**Selection among crystals that contain selenium by band gap**

Among 9 crystals that contain selenium, we seek one with a band gap of 1.0 eV within 0.1 eV. The band gap is calculated for one candidate at a time with r2SCAN+D3(BJ) in the unnamed plane-wave code. Prior to these calculations, all structures had been relaxed using PBEsol.

For every candidate, the mean atomic mass is available beforehand and is summarized in the table.

```
candidate      structure  mean atomic mass (u)
Cd7HgTe2Se6         Amm2                107.28
Na2Ag2Sb4Se7S         Cm                 83.35
Be7HgTe2Se6         Amm2                 62.04
Na4Sb4Se7S           R3m                 72.74
Zn7HgTe2Se6         Amm2                 86.70
Zn5Se2S3              C2                 58.10
Mg7HgTe2Se6         Amm2                 68.73
Na3AgSb4Se7S          Cm                 78.05
Ag4Sb4Se7S           R3m                 93.96
```

For crystals that contain selenium, prior data suggest that the mean atomic mass and the band gap move in opposite directions: a higher mean atomic mass mostly coincides with a smaller band gap. This relation is used to guide the search.

For the first candidate, Be7HgTe2Se6, the calculation yields 2.3 eV.

This result is too high, so a crystal with a higher mean atomic mass is chosen next: Na2Ag2Sb4Se7S, with a mean atomic mass of 83.35 u. It gives 0.2 eV.

A straight line through the last two results places the target at a mean atomic mass of about 75.23 u. Among the remaining candidates, Na4Sb4Se7S (72.74 u) comes closest and gives 1.0 eV.

With this result, the desired crystal has been found after three runs in total.